Finding the share of Al replaced by Pb that gives Al4SnO8 (C2/m) a chosen lattice parameter c

The aim is to find the share of Al replaced by Pb at which Al4SnO8 (C2/m) has a lattice parameter c of 9.50 Å, within 0.02 Å. Method: PET-OMat-S in UPET. The search is limited to 0, 8.33, 12.5 and 25 %, as runs at other settings are not possible.

First run: 25 %, result 9.72 Å.

Starting at the extreme setting left a value that is too high. Every remaining setting lies on one side. The next run uses 8.33 % and gives 9.57 Å.

The last two results, joined by a straight line, hit the target at about 0.6 %. A run at 0 %, the nearest setting, gives 9.46 Å.

Between 0 % and 8.33 % the result crosses 9.50 Å, yet neither setting lands within the tolerance. No setting in between is available. The nearest result is 9.46 Å, from 0 %. Interpolating linearly gives about 3.0 %.